Of 11 crystals that contain sodium, one with a maximum zone-centre phonon frequency without LO shift of 809.48 cm⁻¹, within 30.00 cm⁻¹, is sought. Each candidate is calculated in turn with PBE in VASP 6.6.1. The mean nearest-neighbour distance of each candidate is known from earlier calculations:

| candidate | mean nearest-neighbour distance (Å) |
|---|---|
| NaRhO2 (Fd-3m) | 2.166 |
| Na2TaNbO6 (Fm-3m) | 2.152 |
| NaYbSe2 (R-3m) | 2.886 |
| NaLiTa2S6 (R3) | 2.397 |
| Na3CuCl4 (P-43m) | 2.496 |
| NaBe2BO3F2 (R32) | 1.593 |
| Cs2NaLaCl6 (Fm-3m) | 3.011 |
| NaLuO2 (R-3m) | 2.327 |
| Na2NiO2 (I4/mmm) | 1.965 |
| NaYO2 (R-3m) | 2.362 |
| NaInTe2 (I4/mcm) | 3.035 |

Trend for crystals that contain sodium from earlier results: larger mean nearest-neighbour distance, mostly lower maximum zone-centre phonon frequency without LO shift. The candidates are chosen accordingly.

Run 1, NaYO2: 466.99 cm⁻¹. The result falls short of the target. Next: Na2NiO2, whose mean nearest-neighbour distance is smaller (1.965 Å). Result: 794.53 cm⁻¹. This meets the target of 809.48 cm⁻¹, so the search ends with this crystal.